I looked for one of 15 crystals of three elements with an effective electron mass of 0.129 mₑ within 0.030 mₑ, calculating the candidates one by one with r2SCAN in the unnamed plane-wave code. For each candidate, the band gap is known from earlier work, and I've listed it below.

| candidate | band gap (eV) |
|---|---|
| TiSiO4 (Cmmm) | 1.5 |
| SrTiO3 (cubic perovskite) | 2.3 |
| LiScO2 (R-3m) | 4.3 |
| TlAu7O4 (C2/m) | 1.0 |
| AlGa3P4 (P-43m) | 1.9 |
| LaScO3 (P-6m2) | 2.0 |
| TlAgTe (Cmcm) | 0.7 |
| La3Au3As4 (I-43d) | 0.8 |
| Al7As5P2 (R3m) | 1.7 |
| GeSn3S8 (C2) | 2.5 |
| HfSnO4 (P-3m1) | 3.0 |
| Sc2Si2O7 (C2/m) | 5.0 |
| Cr2CdS4 (spinel) | 1.3 |
| Ag4Br3Cl (P-43m) | 1.6 |
| KZnF3 (cubic perovskite) | 4.6 |

I chose candidates with one trend in mind: in earlier results for crystals of three elements, those with a larger band gap tend to have a larger effective electron mass.

For Sc2Si2O7, the first candidate, the effective electron mass came out as 1.977 mₑ. With the result too high, I turned to TlAgTe, which has a smaller band gap (0.7 eV), and obtained 0.132 mₑ. This crystal fits the target, so no further candidates needed checking.